### Crystals that contain sulfur: a search by density of states near the Fermi level

Among 8 crystals that contain sulfur, we want one whose density of states near the Fermi level comes to 0.56 states/eV per atom, within 0.01 states/eV per atom. The calculations use LDA in the unnamed plane-wave code, one candidate at a time. A different method, PBE+D3(BJ), was used earlier to relax the crystal structures.

The mean atomic mass is already known for every candidate. Here it is:

```
candidate  structure  mean atomic mass (u)
TlAuS2          P3m1                 116.4
VWS4           P-6m2                  60.5
VMoTeS3         P3m1                  61.8
VPtS4           P2/m                  62.4
VWTeS3          P3m1                  76.4
AuBiS2          P3m1                 117.5
VReTeS3         P3m1                  76.8
InAuS2          P3m1                  94.0
```

To choose well, we use what earlier results show for crystals that contain sulfur, namely that a higher mean atomic mass mostly comes with a lower density of states near the Fermi level.

First we calculate AuBiS2 and get a density of states near the Fermi level of 0.26 states/eV per atom.

Too low. So we look for a lower mean atomic mass and choose VWTeS3, at 76.4 u. Its result is 0.57 states/eV per atom.

So this is the crystal we were looking for, and the search stops here after two runs.